In3SbAsN (P3m1): reaching a target density by varying the biaxial strain in the (0001) plane

Using the unnamed code with r2SCAN, we search for the biaxial strain in the (0001) plane at which the density of In3SbAsN (P3m1) equals 5.92 g/cm³ to within 0.01 g/cm³. We are restricted here to a fixed set of settings, namely -0.8, 0, +0.8 and +1.6 %.

A first run at +1.6 % gives a value of 5.84 g/cm³. The result is too low. Physics helps with the next choice here: stretching a crystal usually lowers its density. Following this, we move to +0.8 %, which gives 5.90 g/cm³. That step helped, though not enough, so we continue to 0 %. The result there is 5.96 g/cm³. The search ends without a matching setting. The settings 0 % and +0.8 % are neighbours, and the target of 5.92 g/cm³ lies between their results, but neither result falls within the tolerance. The closer of the two is +0.8 %, with 5.90 g/cm³. A straight line between the two results would reach the target at about +0.53 %.